## The mean nearest-neighbour distance of crystals of three elements: finding a suitable crystal

Among 11 crystals of three elements, we seek one whose mean nearest-neighbour distance is 2.48 Å, to within 0.04 Å. Each candidate is calculated in turn with rVV10, using the unnamed plane-wave code.

Each candidate's mean atomic mass is known already, and the table below lists it.

```
candidate  structure  mean atomic mass (u)
HfPtS4          C2/m                  83.6
W2TeSe3         P3m1                 122.0
GeSnI4          P2/m                 116.5
WMo3O12           Pm                  41.5
AsTeS2            P1                  66.7
H12C20S          P-1                   8.6
WMoTe4          C2/m                 131.7
NbSnS4          P2/m                  56.6
Si2SnC3         P3m1                  35.2
PbSeO3        P2_1/m                  66.8
ZrMo3Te8          Pm                 116.7
```

The choice is guided by a tendency seen in earlier results for crystals of three elements: a higher mean atomic mass mostly goes with a larger mean nearest-neighbour distance.

The first calculation, for Si2SnC3, yields a mean nearest-neighbour distance of 1.90 Å. Since the value is too low, the next candidate should have a higher mean atomic mass. We choose PbSeO3 (66.8 u), which gives 1.90 Å. The result falls short of the target. We therefore turn to GeSnI4, whose mean atomic mass is higher at 116.5 u, and obtain 3.10 Å. Assuming a straight-line relation between the last two results, we arrive at a mean atomic mass of about 90.8 u. Taking HfPtS4, at 83.6 u the nearest remaining, we find 2.48 Å. The result matches the target of 2.48 Å within the tolerance, so this is the crystal we were looking for.